## Finding a crystal with a chosen minimum direct gap among crystals that contain germanium

The aim is to find which of 10 crystals that contain germanium has a minimum direct gap of 0.474 eV, to within 0.100 eV. The minimum direct gap is calculated with PBEsol in VASP, one candidate at a time. Before these calculations, the crystal structures were relaxed with LDA. For every candidate, the mean atomic mass is known in advance:

| candidate | mean atomic mass (u) |
|---|---|
| Ge3SnO8 (C2/m) | 38.72 |
| GeO2 (rutile) | 34.88 |
| Si3GeO8 (C2) | 23.74 |
| SiGe3 (R3m) | 61.49 |
| Si3Ge (P3m1) | 39.22 |
| Si2Ge3Sn (Imm2) | 65.46 |
| Si3Ge (C2/m) | 39.22 |
| SiGeO4 (Pmn2_1) | 27.45 |
| SiGe2SnO8 (C2/m) | 35.00 |
| Si2GeN4 (P2_1/m) | 26.40 |

Previous work on crystals that contain germanium shows that a higher mean atomic mass usually goes with a smaller minimum direct gap. Within crystals that contain germanium, this serves as a guide when choosing which candidate to calculate. The first calculation, for Si2GeN4, yields 3.979 eV. This is too high, so the next candidate has a higher mean atomic mass: SiGe3, with 61.49 u. It gives 0.423 eV. The search therefore ends here, after two runs, with this crystal as the answer.